We search 8 crystals of two elements for a band gap of 2.1 eV within 0.1 eV, running HSEsol in VASP 6.6.1 for one candidate after another. The geometries used here were relaxed with r2SCAN+D3(BJ) in a separate step. The mean atomic mass is available for each candidate beforehand:

| candidate | structure | mean atomic mass (u) |
|---|---|---|
| GaSe | C2/m | 74.3 |
| WS2 | R3m | 82.7 |
| GaTe | C2/m | 98.7 |
| SnO | P4/nmm | 67.4 |
| GaS | C2/m | 50.9 |
| V2O5 | P2_1/m | 26.0 |
| PI5 | P4/nmm | 110.9 |
| V2O5 | Pmmn | 26.0 |

The choice of candidate follows a trend seen in earlier results for crystals of two elements: a higher mean atomic mass mostly comes with a smaller band gap. Starting with GaS, we obtain a band gap of 2.6 eV. Above the target, so the search turns to a higher mean atomic mass. GaSe, at 74.3 u, yields 2.0 eV. The search therefore ends here, with this crystal as the one sought.